### Finding the biaxial strain in the (010) plane that gives Mo2SeS3 (Pmn2_1) the wanted band gap

At which biaxial strain in the (010) plane does the band gap of Mo2SeS3 (Pmn2_1) reach 0.803 eV, within 0.020 eV? Calculations with PBE+D3(BJ) in GPAW are used to find out. Runs can be performed at -3, -1.5, 0, +1.5 and +3 % and at no other settings.

The first run, at 0 %, gives 0.749 eV. A second point is needed, as the first is too low and says nothing about the trend. At −3 % the value is 0.844 eV. The last two runs, joined by a straight line, meet the target near −1.7 %. Of the available settings, −1.5 % is closest. It gives 0.790 eV. The search ends here, after three runs. The result is within the tolerance.